**Dependence of the Fermi velocity of VWC2 (P-6m2) on shear strain between [1-100] and [0001]**

The question addressed here is at which shear strain between [1-100] and [0001] the Fermi velocity of VWC2 (P-6m2) reaches 4.727 ×10⁵ m/s, within 0.004 ×10⁵ m/s. It is answered by PBEsol calculations in VASP. Runs can be performed at 0, +2.25, +4.5 and +6.75 % and at no other settings.

The initial run is made at 0 % and yields 4.735 ×10⁵ m/s.

The search began at an extreme of the available settings. The value obtained there was too high, which leaves only settings on one side. Of these, +4.5 % is taken next and gives 4.697 ×10⁵ m/s.

Since the results at 0 % and +4.5 % bracket the target, an intermediate setting, +2.25 %, is chosen next. The value there is 4.726 ×10⁵ m/s.

The target, 4.727 ×10⁵ m/s, is thus reached within the tolerance after three runs.

From interpolation between the calculated points, a value of exactly 4.727 ×10⁵ m/s corresponds to about +2.00 %.